We ask at which strain along [001] under uniaxial stress the uniaxial stress of Hf2GeN4 (I-42d) reaches -6.264 GPa, within 0.600 GPa, and answer this with calculations using r2SCAN in the unnamed code. Runs are available at -2.4, -1.2, +1.2 and +2.4 % and at no other settings.

We begin at -1.2 % and obtain -3.188 GPa. The current result is too high, and more stretching needs more tensile stress. The next run therefore uses -2.4 % and yields -6.605 GPa. With this result inside the tolerance, the search concludes. The runs, interpolated, give exactly -6.264 GPa at about -2.28 %.